Task: find the biaxial strain in the (100) plane at which the density of Sr2RuSnO6 (I4/m) reaches 6.348 g/cm³, within 0.010 g/cm³. Calculations with PBEsol in the unnamed code answer this. The available settings are -1.6, -0.8, 0, +0.8 and +1.6 %, and nothing in between can be run.

Run one: 0 %, giving 6.461 g/cm³.

The value so far is too high. Since stretching a crystal usually lowers its density, the next setting is +1.6 %. It gives 6.353 g/cm³.

That is within the tolerance of the target, so the search ends.